The search covers 9 crystals of space group Imm2. The goal is a band gap within 0.100 eV of 1.595 eV, computed with mBJ in VASP for one candidate after another. Before these calculations, the structures were relaxed with PBEsol. The mean atomic mass of each candidate is already known:

```
candidate  mean atomic mass (u)
YScAl3N5                  28.48
ScAl2GaO6                 26.46
Si4SnC5                   29.11
In2BAsP2                  62.89
YScAl2O6                  28.38
Al5B2P7                   26.67
ZnBe6CdO8                 22.49
BaSi6N8                   27.86
In3SbAsP                  95.35
```

In earlier results on crystals of space group Imm2, the band gap was mostly smaller for those with a higher mean atomic mass. This trend guides the choice.

1. The first candidate is BaSi6N8, with a band gap of 4.452 eV.
2. The result lies above the target. A crystal with a higher mean atomic mass comes next, In3SbAsP (95.35 u), and gives 0.522 eV.
3. This is too low, so the next candidate has a lower mean atomic mass: In2BAsP2, at 62.89 u. It gives 0.986 eV.
4. The last result is below the target, so Si4SnC5 follows, whose mean atomic mass of 29.11 u is lower. It yields 1.657 eV.

With this result, the crystal fits the target of 1.595 eV, and no further candidates are needed. The search took four runs.